### Search among films that contain copper for a target band gap

Which of 13 films that contain copper has a band gap of 1.60 eV, within 0.09 eV? Candidates are calculated one after another with r2SCAN+D3(BJ)-ATM in the unnamed plane-wave code.

The table below lists the mean nearest-neighbour distance of every candidate, as obtained in earlier calculations.

\begin{tabular}{lrrr}
\hline
candidate & crystal structure & film & mean nearest-neighbour distance (Å) \\
\hline
SrCu2S2(100) & I4/mmm & 11.2 Å & 2.396 \\
CuPd3Sn4(10-10) & P-3m1 & 7.1 Å & 2.617 \\
AlGaCu2O4(11-20) & P-3m1 & 5.9 Å & 1.823 \\
Cu2Ag3(101) & P4/nmm & 11.2 Å & 2.632 \\
CuBSe2(110) & I-42d & 3.7 Å & 2.054 \\
GaCuS2(100) & Pmn2\_1 & 7.5 Å & 2.223 \\
Al2Cu(010) & Cmcm & 5.8 Å & 2.604 \\
Sr2ZnCu2S2O2(100) & I4/mmm & 7.9 Å & 2.230 \\
ThCu2Si2(100) & I4/mmm & 6.1 Å & 2.497 \\
Cu2GeS3(010) & Cc & 17.0 Å & 2.229 \\
ScIn2Cu3O6(010) & C2/m & 4.9 Å & 1.873 \\
AlCu8(100) & I4/mmm & 7.6 Å & 2.470 \\
CuScO2(11-20) & R-3m & 8.0 Å & 1.872 \\
\hline
\end{tabular}

Earlier results for films that contain copper show that those with a larger mean nearest-neighbour distance mostly have a smaller band gap. This is used to guide the choice of candidates.

First, Al2Cu(010) is calculated. Its band gap is 0.00 eV.

Since the value is too low, CuBSe2(110) is calculated next for its smaller mean nearest-neighbour distance of 2.054 Å. The result is 2.16 eV.

From a straight line through the two latest results, a mean nearest-neighbour distance of about 2.197 Å is expected. Of the remaining crystals, GaCuS2(100) (2.223 Å) is nearest, giving 1.57 eV.

The search among the crystals ends here, since this one fulfils the condition.